Target: a density of 6.359 g/cm³ for MgCd3Hg3Te7 (R3m), within 0.010 g/cm³. Calculations with PBEsol in VASP 6.6.1 search over biaxial strain in the (0001) plane. Only the settings -1, 0, +1 and +2 % are available for runs.

The first run, at 0 %, gives 6.427 g/cm³. The current value is too high. As stretching a crystal usually lowers its density, the search steps to +1 % and obtains 6.353 g/cm³. That is close enough to 6.359 g/cm³, within tolerance, so no further run is made.